Here 11 crystals that contain oxygen are searched for a minimum direct gap of 2.0 eV, within 0.1 eV. rSCAN runs in GPAW take them one after another. For each candidate, earlier calculations have already given the formation energy:

| candidate | formation energy (eV/atom) |
|---|---|
| SrTiAl2O6 (R32) | -3.0626 |
| ZrO2 (P4_2/nmc) | -3.7609 |
| AgAsO3 (R3m) | -0.5801 |
| AgPO3 (R3m) | -1.3257 |
| TiSeO (half-Heusler) | -1.2237 |
| ScAlCu2O4 (P-3m1) | -2.3625 |
| ZnO (rock salt) | -1.5232 |
| Ba2MgTeO6 (Fm-3m) | -2.5412 |
| TiO2 (fluorite) | -3.0430 |
| LaGaO3 (cubic perovskite) | -2.9195 |
| TiO2 (P3_221) | -3.1760 |

For crystals that contain oxygen, a higher formation energy has mostly come with a smaller minimum direct gap in earlier results, and the choice uses this.

ScAlCu2O4 comes first, with a minimum direct gap of 2.5 eV.

Above target, so ZnO is chosen for its higher formation energy of -1.5232 eV/atom. It yields 3.1 eV.

The rule of thumb fails for ZnO, whose result drifted from the target. More than formation energy is at work. To bring the value down, the next candidate has a higher formation energy: AgAsO3 (-0.5801 eV/atom). It returns 1.0 eV.

The last two points suggest, on a straight line, a formation energy of about -1.0292 eV/atom. With -1.2237 eV/atom, TiSeO is the closest remaining choice, giving 0.8 eV.

The result for TiSeO moved away from the target, against the rule of thumb. Formation energy is not all that counts. To bring the value up, the next candidate has a lower formation energy: AgPO3 (-1.3257 eV/atom). It returns 2.0 eV.

This is the crystal that was looked for.